The question here is which of 11 films that contain gallium has an ionisation energy of 5.02 eV, within 0.10 eV. We calculate the ionisation energy one candidate at a time, with r2SCAN in VASP 6.6.1. The geometries going into these calculations come from a prior relaxation with PBEsol. The table below lists the band gap of each candidate, taken from earlier calculations.

\begin{tabular}{lrrr}
\hline
candidate & crystal structure & film & band gap (eV) \\
\hline
AlGaO3(11-20) & R3c & 9.8 Å & 2.85 \\
AlGaInBiSb4(100) & I-4 & 6.4 Å & 0.83 \\
Al2Ga3P5(11-20) & R3m & 7.7 Å & 1.53 \\
Al3GaS6(010) & Cm & 5.4 Å & 2.22 \\
NbGaO4(001) & C2/m & 6.3 Å & 4.20 \\
GaInSbN(11-20) & P3m1 & 7.8 Å & 0.27 \\
GaIn4Sb3As2(11-20) & R3m & 8.9 Å & 1.08 \\
Al2GaAsP2(100) & Imm2 & 11.7 Å & 1.42 \\
LiGaO2(001) & I4\_1/amd & 10.7 Å & 2.17 \\
AlGaPN(11-20) & P3m1 & 3.5 Å & 2.79 \\
GaNO4(100) & I-4 & 9.1 Å & 3.52 \\
\hline
\end{tabular}

The search draws on a trend seen in earlier results for films that contain gallium: a larger band gap mostly comes with a higher ionisation energy.

The first candidate is Al2GaAsP2(100), and its ionisation energy comes out at 5.73 eV. Above target. Going to a smaller band gap, we calculate AlGaInBiSb4(100) (0.83 eV) and get 4.96 eV. That matches 5.02 eV within the tolerance, so this crystal is the one, found after two runs.